To find the thickness of a film with (010) faces that brings the electron affinity of Al2GaN3 (Imm2) to 3.484 eV (tolerance 0.030 eV), we ran a series of PBEsol calculations in VASP. Within this study, runs can be made at 4.7, 9.4, 14.1 and 18.7 Å and at no other setting.

Starting from 14.1 Å, we obtain 3.358 eV. To establish a direction after this too-low value, we calculated at 4.7 Å, obtaining 3.865 eV. The target lies between the results at 4.7 Å and 14.1 Å, so 9.4 Å was tried next. It gives 3.470 eV. No further settings were tried, as this value falls within the tolerance. The search thus required three runs.